Screening crystals of space group Pmm2 that contain oxygen by density

We screen 11 crystals of space group Pmm2 that contain oxygen for a density of 6.522 g/cm³, with a tolerance of 0.080 g/cm³. Each calculation uses PW91 in SIESTA and treats a single candidate. The following table gives the known mean atomic mass for all candidates.

```json
[
  {"candidate": "KScHf2O6", "mean atomic mass (u)": 53.70},
  {"candidate": "SrCaHfTiO6", "mean atomic mass (u)": 45.00},
  {"candidate": "LiScHf2O6", "mean atomic mass (u)": 50.49},
  {"candidate": "SrHfTiPbO6", "mean atomic mass (u)": 61.72},
  {"candidate": "Ba2ScTaO6", "mean atomic mass (u)": 59.66},
  {"candidate": "BaZr2SnO6", "mean atomic mass (u)": 53.45},
  {"candidate": "SrHfTiSnO6", "mean atomic mass (u)": 52.87},
  {"candidate": "LiHf2InO6", "mean atomic mass (u)": 57.47},
  {"candidate": "ZrTi2SnO8", "mean atomic mass (u)": 36.14},
  {"candidate": "KScSn2O6", "mean atomic mass (u)": 41.75},
  {"candidate": "ZrTi2Pb3O9", "mean atomic mass (u)": 63.50}
]
```

Earlier results for crystals of space group Pmm2 that contain oxygen show that a higher mean atomic mass mostly goes with a higher density. This trend guides the choice of candidates. We start with LiScHf2O6, which gives 5.974 g/cm³. The result is too low. We therefore pick a crystal with a higher mean atomic mass: LiHf2InO6, at 57.47 u. It gives 6.528 g/cm³. This crystal is therefore the one sought, and the search ends.